### AlGaO3 (R3): finding the biaxial strain in the (0001) plane that gives the wanted minimum direct gap

Our target is a minimum direct gap of 3.7 eV for AlGaO3 (R3), within 0.1 eV. We vary the biaxial strain in the (0001) plane and calculate each setting with PBEsol in ABINIT. We restrict the search to 0, +1, +2 and +3 %, since the setup allows runs at these settings only.

Our first run uses 0 % and returns 4.0 eV. At the outermost setting the first run gives a value that is too high. The remaining candidates all lie on one side, and the next run, with +1 %, gives 3.9 eV. Drawing a straight line through the last two results, we expect the target at about +3.0 %. The closest setting we can use is +3 %, which gives 3.4 eV. The last two runs define a straight line that meets the target at roughly +1.8 %. We take +2 %, the nearest available setting, and obtain 3.6 eV. The value is close enough to 3.7 eV, so no further runs follow.